**Which of the crystals of space group R-3m has the wanted volume per atom**

Target: a volume per atom of 20.474 Å³, within 0.600 Å³. The candidates are 11 crystals of space group R-3m. We run LDA calculations in CP2K 2026.2, one crystal after another.

The mean atomic mass is already known for every candidate. It is listed below.

```
candidate	mean atomic mass (u)
Zr5C2O3	52.8
In2Te3	122.5
Sc2GeTe2Se2	82.2
Al4P3	28.7
NaTiS2	33.7
Cs2CdPbF6	69.9
YInN2	57.9
ZnSnN2	53.0
CaCN2	20.0
Cd6SbAs3	102.1
As3P	63.9
```

Earlier results for crystals of space group R-3m show a trend. Those with a higher mean atomic mass mostly have a larger volume per atom. We use this to guide the choice.

1. First up is In2Te3, with a volume per atom of 29.343 Å³.
2. This is too high. So we pick a crystal with a lower mean atomic mass: Sc2GeTe2Se2, at 82.2 u. It gives 27.020 Å³.
3. Above target. The next choice is Zr5C2O3, with a lower mean atomic mass of 52.8 u. Its result is 11.868 Å³.
4. From a linear estimate, the target sits at a mean atomic mass of about 69.5 u. Cs2CdPbF6 (69.9 u) is the closest candidate left. We get 18.921 Å³.

The mean atomic mass range left open by the search is 69.9 u to 82.2 u. This range follows from the results so far and the rule used to pick candidates. There are no untried candidates inside it. The search therefore ends here, after four runs. Of the crystals tried, Cs2CdPbF6 came closest with 18.921 Å³.